The aim is to find the pressure that brings the density of GaInSeS (P-6m2) to 5.117 g/cm³, within 0.030 g/cm³. This is done by a sequence of calculations with PBE+D3(BJ) in CP2K. The settings open to calculation are restricted to 0, 2, 4 and 6 GPa.

The starting point is 0 GPa, for which 4.827 g/cm³ is found.

Because the current result is too low and pressure raises the density, the search proceeds to 4 GPa. The value found there is 5.301 g/cm³.

A straight line drawn through the last two points meets the target at about 2.4 GPa. The next run is carried out at the nearest available setting, 2 GPa, with the result 5.101 g/cm³.

This is within the tolerance, and the search ends.